Which of 11 crystals with the fluorite structure has a degree of spin polarisation near the Fermi level of 14.5 %, within 3.0 %? Calculations with PBEsol in VASP are run for one candidate at a time. The table below lists the volume per atom for each candidate. These values come from earlier calculations.

| candidate | volume per atom (Å³) |
|---|---|
| MnAl2 | 16.643 |
| NiPt2 | 15.249 |
| CoRu2 | 14.054 |
| CoAg2 | 17.104 |
| VO2 | 8.635 |
| TbH2 | 11.584 |
| PrO2 | 12.808 |
| CoCu2 | 13.274 |
| CrSi2 | 14.608 |
| SmH2 | 13.432 |
| CoNi2 | 12.328 |

Among crystals with the fluorite structure, a larger volume per atom mostly goes with a smaller value of the degree of spin polarisation near the Fermi level, according to earlier results. The search uses this relation.

First, VO2 is examined. Its degree of spin polarisation near the Fermi level is 100.0 %. The target lies below this value. The next crystal should have a larger volume per atom, and CrSi2, at 14.608 Å³, is chosen. Its result is 13.8 %. With this result the sought crystal is found. The search is complete.